The thickness of a film with (100) faces is sought at which KAg2AsO4 (I-42m) has a minimum direct gap of 1.06 eV (tolerance 0.02 eV). Runs are done with revPBE+D3(BJ) in CP2K. Prior to these calculations, all structures had been relaxed with r2SCAN. Calculations are restricted to the settings 5.9, 8.8, 11.8 and 14.7 Å.

A first run at 14.7 Å gives a value of 0.66 eV. With 11.8 Å, the next run gives 0.74 eV. This follows from the first run, which used the outermost setting and returned a value that was too low, so only one side of the range was left to search. Not far enough yet. At 5.9 Å, further along, the value is 1.06 eV. The search ends here, since the result is close enough to the target. Total: three runs.